# Selecting from crystals that contain lithium by density of states near the Fermi level

Among 10 crystals that contain lithium, we look for a density of states near the Fermi level of 0.555 states/eV per atom, allowing a tolerance of 0.010 states/eV per atom. The density of states near the Fermi level is computed with PBE+D3(BJ) in CP2K 2026.2, one candidate at a time.

For each candidate, the mean nearest-neighbour distance from earlier calculations is given in the table below.

| candidate | mean nearest-neighbour distance (Å) |
|---|---|
| LiZn (Fd-3m) | 2.60 |
| LiMg (CsCl type) | 2.92 |
| Li3Ag (Fm-3m) | 2.71 |
| Ca2LiIn (Heusler) | 3.30 |
| LiAu (CsCl type) | 2.63 |
| Li3Ag (P6_3/mmc) | 2.75 |
| LiAlAg2 (Heusler) | 2.69 |
| LiCd2 (P6/mmm) | 2.85 |
| LiAl (Fd-3m) | 2.70 |
| Ca2LiTl (Heusler) | 3.29 |

For crystals that contain lithium, earlier results indicate that the density of states near the Fermi level is mostly higher when the mean nearest-neighbour distance is larger. The search makes use of this.

A first calculation for Ca2LiTl yields 0.510 states/eV per atom. Because this is too low, the search moves to Ca2LiIn, a crystal with a larger mean nearest-neighbour distance of 3.30 Å. Its result is 0.551 states/eV per atom. The search thus ends with this crystal, which meets the target within the tolerance.